For Mg2SiGeO6 (Cm), the strain along [001] under uniaxial stress is sought at which the band gap comes to 2.51 eV, with a tolerance of 0.01 eV. Each run is an HSE06@PBE calculation in GPAW 26.7.0. The structures were taken from an earlier relaxation with r2SCAN. Calculations are available only at -1.5, -0.75, 0, +0.75 and +1.5 %.

A first calculation at −1.5 % yields 2.46 eV. A value that is too low at the extreme setting of the range leaves only one direction open. The search continued with −0.75 % and obtained 2.48 eV. Moving further in the same direction, to 0 %, gives 2.51 eV. This satisfies the tolerance around the target 2.51 eV, and the search concludes after three runs.